The aim of this search is an electron affinity of 2.661 eV within 0.070 eV among 12 films that contain gallium. The electron affinity of each candidate was calculated individually with PBEsol in Quantum ESPRESSO. The table below gives the band gap of every candidate, taken from earlier calculations.

```
candidate,crystal structure,film,band gap (eV)
GaIn2As2N(100),Imm2,5.8 Å,0.639
GaIn4Sb3As2(11-20),R3m,4.4 Å,1.171
GaTlAsP(11-20),P3m1,10.2 Å,0.599
Ga3AsP2(11-20),P3m1,5.8 Å,0.255
AlGa2InO6(100),–,"12 Å, In at the surface",2.376
MgGaInO4(11-20),R3m,6.7 Å,1.831
Al5GaN6(10-10),P31m,4.7 Å,1.960
LiGaO2(100),Pna2_1,5.4 Å,3.398
GaInAsN(11-20),P3m1,3.7 Å,1.765
AlGa2N3(11-20),P3m1,4.7 Å,1.365
Al2Ga2InP5(11-20),R3m,3.9 Å,1.933
GaInBi2(11-20),P3m1,4.6 Å,1.080
```

In earlier results for films that contain gallium, the ones whose band gap is larger mostly have an electron affinity that is smaller. This trend, which I apply only within films that contain gallium, guided the choice.

The electron affinity of Ga3AsP2(11-20), the first candidate, is 5.008 eV. To bring the result down, I turned to LiGaO2(100), which has a larger band gap of 3.398 eV. Its result is 2.564 eV. The value is below the target. Moving to a smaller band gap, I calculated AlGa2InO6(100), whose band gap is 2.376 eV, and found 4.251 eV. The closest value I obtained was 2.564 eV, for LiGaO2(100). Taken together with the rule used to guide the search, the results so far place the band gap of the wanted crystal between 2.376 eV and 3.398 eV. Because none of the remaining untried candidates lies in that window, the search ends here without a match.